Finding a target Young's modulus among crystals that contain gallium

Which of 9 crystals that contain gallium has a Young's modulus of 50.73 GPa, within 4.00 GPa? We calculate the Young's modulus with SevenNet-l3i5 in SevenNet, one candidate at a time.

Previous calculations supply the formation energy for all candidates, which the table shows.

\begin{tabular}{lrr}
\hline
candidate & structure & formation energy (eV/atom) \\
\hline
GaHgSbTe & R3m & -0.166 \\
AlGaIn2O4 & P-3m1 & -1.720 \\
Ga3Te2S & P-3m1 & -0.240 \\
Al2Ga5InP8 & I-4 & -0.452 \\
GaBiO3 & C2/m & -1.389 \\
GaAuTe2 & P4/mmm & -0.130 \\
Ga4In2As5P & Cm & -0.310 \\
Sc4AlGaN6 & Cm & -1.447 \\
Mg4Ga2O7 & P6\_3/mmc & -2.308 \\
\hline
\end{tabular}

For crystals that contain gallium, earlier results link a higher formation energy to a lower Young's modulus in most cases. We let this steer the search. We begin the search with Mg4Ga2O7 and obtain 128.22 GPa. Too high. A higher formation energy should help, so we try GaBiO3 (-1.389 eV/atom) and get 53.05 GPa. That value matches the target, 50.73 GPa, and the search ends after two runs.